Matching a required electron affinity among single layers

Task: find which of 13 single layers has an electron affinity of 3.795 eV, within 0.100 eV. Electron affinity is calculated one candidate at a time with LDA in GPAW. Before the calculations, each structure was relaxed with PBE+D3(BJ). Earlier calculations provide the following band gaps for the candidates.

```
candidate   band gap (eV)
ZrHf2Se4S2           0.42
HfS3                 0.88
ZrHf3Se4S4           0.50
BiSbSe2I2            1.44
HfSnS4               0.16
P2Se3                1.86
Li3AlGa2S6           2.64
MgI2                 3.79
Hf3Se2S4             0.60
ZnCd2Cl6             3.94
Y2Te2Se              0.74
MgZnCl4              4.33
Ti2CO2               1.00
```

Earlier results for single layers show that those with a larger band gap mostly have a smaller electron affinity. This guides the choice of the next candidate. First run: ZrHf2Se4S2, giving 5.380 eV. Li3AlGa2S6 follows, chosen for its larger band gap of 2.64 eV. Result: 4.383 eV. Estimating linearly, the target corresponds to a band gap of about 3.95 eV. ZnCd2Cl6, at 3.94 eV, is run next and gives 4.178 eV. To bring the value down, MgZnCl4 (band gap 4.33 eV, so larger) is tried: 3.757 eV. With this result inside the tolerance, this crystal is the answer. The search ends.